Screening crystals of space group R3m for a given effective electron mass

The aim is to find, among 15 crystals of space group R3m, one whose effective electron mass equals 0.325 mₑ within 0.040 mₑ. Candidates are calculated one at a time with r2SCAN, using GPAW. Earlier calculations provide the minimum direct gap of each candidate, listed as follows.

| candidate | minimum direct gap (eV) |
|---|---|
| ScCdSbS | 0.88 |
| KClO3 | 5.44 |
| GeTe | 0.81 |
| SrZrO2 | 0.84 |
| NbCu3Te3Se | 1.65 |
| CdPbTe2 | 1.66 |
| GaBP2 | 1.44 |
| Al2AsP | 2.64 |
| AlGa3SbP3 | 0.90 |
| CaZnIN | 0.72 |
| CsClO3 | 5.71 |
| LiAlSe2 | 1.29 |
| RbClO3 | 5.58 |
| YNbNi2Sn2 | 0.97 |
| YTaNi2Sn2 | 0.97 |

Earlier results for crystals of space group R3m link a larger minimum direct gap to a larger effective electron mass in most cases, and the candidates are chosen accordingly.

The calculation begins with KClO3 and yields 1.075 mₑ.

This is above the target, so a crystal with a smaller minimum direct gap is next: CdPbTe2, with 1.66 eV. It gives 0.434 mₑ.

The value is too high. We therefore turn to LiAlSe2, whose minimum direct gap is smaller at 1.29 eV, and obtain 0.210 mₑ.

The linear estimate from the last two results places the target near a minimum direct gap of 1.48 eV. The closest remaining candidate is GaBP2, at 1.44 eV, which yields 0.313 mₑ.

With a result matching 0.325 mₑ, this crystal is the one sought, identified after four runs.